The question here is which share of Cl replaced by Br gives NaCl (rock salt) a band gap of 4.24 eV, to within 0.05 eV. Calculations with PBEsol, run in VASP, are used to answer it. Calculations are available only at the following settings: 0, 25, 50, 75 and 100 %.

Run 1 is made at 25 %. It gives 4.74 eV. The value lies above the target, and a single point does not tell the direction, so we try 0 % next and obtain 5.02 eV. From the last two results a linear estimate of 70 % follows. The nearest available setting to this is 75 %, which gives 4.27 eV. The deviation from the target is now within the tolerance. The search therefore ends after three runs.